Among 12 crystals that contain aluminium, I looked for a minimum direct gap of 2.681 eV to within 0.100 eV, calculating one candidate at a time with r2SCAN in the unnamed code.

I started from earlier calculations, which provide the volume per atom of every candidate, as listed below.

| candidate | structure | volume per atom (Å³) |
|---|---|---|
| Al2GaInO6 | P-6m2 | 10.841 |
| Y7AlN8 | Cm | 16.352 |
| AlCuS2 | P6_3/mmc | 18.504 |
| AlGa4As3P2 | I-4m2 | 21.744 |
| NbAlO4 | P2_1 | 9.810 |
| Sr2TaAlO6 | Fm-3m | 11.804 |
| Y2Al2InN5 | R3m | 11.690 |
| Al3Ga2InSb6 | Pm | 30.153 |
| AlInAsP | Pmm2 | 24.184 |
| Al2GaInSb4 | Pmm2 | 30.617 |
| AlBAs2 | R3m | 18.294 |
| YScAl2O6 | Imm2 | 9.806 |

To pick the next candidate, I leaned on a pattern seen in earlier results for crystals that contain aluminium: where the volume per atom is larger, the minimum direct gap is mostly smaller.

1. I started with Y2Al2InN5, which gives 1.680 eV.
2. The result is below the target, so I picked YScAl2O6, whose volume per atom is smaller at 9.806 Å³. It gives 4.363 eV.
3. Fitting a straight line to the last two results suggests a volume per atom of about 10.987 Å³. The nearest remaining candidate, Al2GaInO6 with 10.841 Å³, gives 2.679 eV.

That value is what I was looking for, so the search ends with this crystal.